Which of 17 crystals that contain aluminium has a band gap of 2.48 eV within 0.10 eV? Band gap is calculated one candidate at a time with HLE16 in VASP 6.6.1. Before these calculations, all structures were relaxed with r2SCAN. Each candidate with its mean atomic mass, known beforehand:

| candidate | mean atomic mass (u) |
|---|---|
| Al2Ga4Sb3P3 (P3m1) | 65.92 |
| Al2Ga3As5 (R3m) | 63.77 |
| Al5As3P2 (R3m) | 42.16 |
| Al4C3 (R-3m) | 20.57 |
| Al2Ga4P3N3 (P3m1) | 38.98 |
| Al6SbAsP4 (C222) | 40.21 |
| YAl2Ga3N6 (P-4m2) | 36.34 |
| AlGaCu2Se2S2 (C2) | 55.73 |
| AlGaCu2Te2Se2 (C2) | 79.62 |
| Al2Ga4Sb3As3 (P3m1) | 76.91 |
| Al2Ga3InN6 (P-4m2) | 38.50 |
| Hf2AlPt2Sb (I-42d) | 149.31 |
| AlN (wurtzite) | 20.49 |
| Al2Ru (Fddd) | 51.68 |
| AlAgSe2 (I-42d) | 73.20 |
| ScAl2Ga3N6 (P-4m2) | 32.68 |
| Al3GaC3 (Pm) | 26.67 |

For crystals that contain aluminium, earlier results link a higher mean atomic mass mostly to a smaller band gap. The choice of candidates follows this.

Al2Ru first. Its band gap comes out as 0.00 eV. Below the target, so a lower mean atomic mass is tried next. AlN, at 20.49 u, gives 4.89 eV. A straight line through the last two results puts the target at a mean atomic mass of about 35.86 u. Nearest among those left is YAl2Ga3N6 (36.34 u), giving 2.54 eV. This crystal is the one looked for, and the search ends here.